**WMoO6 (P2_1) with the strain along [010] under uniaxial stress varied to match a required minimum direct gap**

For WMoO6 (P2_1), the question was which strain along [010] under uniaxial stress would bring the minimum direct gap to 1.409 eV, within 0.006 eV. Runs with PBE in VASP were made to settle it. We took the crystal structures as previously relaxed with PBEsol. Only -2.25, -1.5, -0.75 and 0 % were open to calculation, so the answer had to be chosen from among these values.

The search started with a run at -1.5 %, which gave 1.520 eV. Too high, but one run alone did not reveal which way to move. A run at 0 % followed and gave 1.408 eV. This was within the tolerance of the target, and the search ended after two runs.